### MoN (WC type): the biaxial strain in the (0001) plane required for a given Fermi velocity

For MoN (WC type), the biaxial strain in the (0001) plane was sought at which the Fermi velocity equals 6.63 ×10⁵ m/s, within 0.04 ×10⁵ m/s. The answer was obtained from PBEsol calculations in VASP. Only -3, -1.5, 0, +1.5 and +3 % are available as settings for these runs.

A value of 6.39 ×10⁵ m/s was obtained from the first run, at 0 %. Too low a value was obtained, and one run does not show which way to go. A second run at +1.5 % gave 6.21 ×10⁵ m/s. A straight line through the last two results gives about -2.0 % for the target. The nearest available setting is -1.5 %, which gave 6.61 ×10⁵ m/s. This lies within the tolerance, and the search was stopped after three runs.

Below, each of the runs is listed in the order in which it was done.

| strain (%) | mean Fermi velocity (×10⁵ m/s) |
|---|---|
| 0 | 6.39 |
| 1.5 | 6.21 |
| -1.5 | 6.61 |